The question for this entry: at which biaxial strain in the (100) plane does the volume per atom of TaPb2BiO6 (C2/m) reach 14.990 Å³, within 0.020 Å³? We answer it with MACE-MPA-0 calculations in MACE 0.3.16. The setup allows runs at -3, -2, -1 and 0 % and at nothing in between.

The first run, at 0 %, gives 15.495 Å³.

Our last value was too high, and since stretching a crystal usually gives it more volume, we know where to look next. The run at -2 % gives 15.147 Å³.

The linear estimate from the two latest results is about -2.9 %. At -3 %, the nearest available setting, the result is 15.000 Å³.

That meets the target of 14.990 Å³ within the tolerance, so no further runs are needed.